Among 13 films with (100) faces that contain nitrogen, a crystal with an ionisation energy of 4.050 eV, within 0.200 eV, was sought. Candidates were calculated one after another with PBEsol in Quantum ESPRESSO. The band gap of each candidate was known from earlier calculations and is listed in the table below.

```
candidate        crystal structure                    film  band gap (eV)
Al6AsP4N(100)                    –   8 Å, N at the surface           1.26
AlB2N3(100)                  I-4m2                   8.1 Å           1.45
Sc3AlIn2N6(100)               C2/m                   9.5 Å           0.49
CaGaN(100)                  P4/nmm                   3.5 Å           0.71
AlGa2N3(100)                Cmc2_1                   9.5 Å           2.29
Sc2AlIn2N5(100)                  –  9 Å, Al at the surface           0.22
AlNO4(100)                    P2_1                   7.8 Å           2.24
Ga5P4N(100)                   Imm2                   3.7 Å           2.04
Sc5InN6(100)                  C2/m                  14.3 Å           0.15
YSc2In3N6(100)                   –  10 Å, Y at the surface           0.29
GaNO4(100)                     I-4                   9.1 Å           3.08
In3AsN2(100)                  Imm2                   7.5 Å           0.60
ZnSiN2(100)                 Pna2_1                  13.1 Å           2.11
```

Among films with (100) faces that contain nitrogen, a larger band gap had mostly gone with a higher ionisation energy in earlier results, and the candidates were chosen accordingly. ZnSiN2(100) was calculated first and gave 5.621 eV. Since the value was above the target, the search moved to a smaller band gap with AlB2N3(100), at 1.45 eV, which gave 5.399 eV. The result exceeded the target, and In3AsN2(100), whose band gap was 0.60 eV, was chosen for its smaller band gap. It gave 5.028 eV. A result that high called for a smaller band gap. The next candidate, Sc5InN6(100), with a band gap of 0.15 eV, gave 3.477 eV. The linear estimate from the last two results pointed to a band gap of about 0.32 eV, and YSc2In3N6(100), whose band gap was 0.29 eV, came closest of the remaining crystals. It gave 3.511 eV. A result that low called for a larger band gap. The next candidate, Sc3AlIn2N6(100), with a band gap of 0.49 eV, gave 4.095 eV. The result matched the target of 4.050 eV within the tolerance, so this crystal was the one sought.